This search looked for the biaxial strain in the (001) plane that gave LiC (Immm) a mean nearest-neighbour distance of 1.729 Å, within 0.002 Å. The mean nearest-neighbour distance was calculated with PBEsol, using VASP 6.6.1. Because runs were possible at -2.4, -1.2, 0, +1.2 and +2.4 % only, the search was restricted to this set of settings.

I started at -1.2 %, which gave 1.709 Å. At this point the value was too low. From physics, stretching a crystal usually moves its atoms apart. Following this, 0 % was run next and gave 1.719 Å. From a straight line through the two most recent runs, the target lay at about +1.2 %. The next run was made at +1.2 %, the nearest available setting, and gave 1.730 Å. The result was within the tolerance, and the search ended here after three runs.